The strain along [110] under uniaxial stress is to be found at which Li3PS4 (I-42m) has a mean nearest-neighbour distance of 2.2122 Å, within 0.0001 Å. Calculations are done with PET-OMat-S in UPET 0.3.1. No settings other than -2, -1, 0, +1 and +2 % are available for runs.

The search begins at 0 %, which gives 2.2106 Å.

So far the result is too low. It is known that stretching a crystal usually moves its atoms apart. The next setting was therefore +2 %, which gave 2.2124 Å.

The results at 0 % and +2 % bracket the target. At +1 %, in between, 2.2118 Å is obtained.

+1 % and +2 % are neighbouring settings. The target of 2.2122 Å lies between their results, but neither is within the tolerance. The closest is +2 %, with 2.2124 Å. Linear interpolation between the two results puts the target at about +1.7 %.